Using rev-vdW-DF2 in CP2K 2026.2, we look for the pressure that gives GeSn3O4 (C2/m) a change in volume per atom of -9.1 %, within 0.4 %. Calculations are available only at the following settings: 1.5, 3, 4.5 and 6 GPa.

The first run, at 4.5 GPa, gives -12.1 %. This is too low, and a single run does not tell us in which direction to move, so a second run is made at 1.5 GPa. It gives -5.5 %. The last two runs, joined by a straight line, point to roughly 3.1 GPa. At 3 GPa, the nearest available setting, the result is -9.3 %. This is close enough to the target, and no further run is needed.